The task is to find the strain along [110] under uniaxial stress at which K2TaSbO6 (P4/mmm) has a minimum direct gap of 1.906 eV, within 0.020 eV, using r2SCAN in VASP. Calculations are available only at the following settings: 0, +1, +2 and +3 %.

The search begins at +3 %, with a result of 1.707 eV. Because the first setting lay at the limit of the range and the value came out too low, only one side is left to search. The run at +1 % gives 1.951 eV. Since the results at +1 % and +3 % bracket the target, a run at +2 % comes next and gives 1.834 eV. No available setting meets the target of 1.906 eV. The results for the neighbouring settings +1 % and +2 % bracket it, but neither lies within the tolerance. The closest is +1 %, with 1.951 eV. A straight line between the two results reaches the target at about +1.4 %.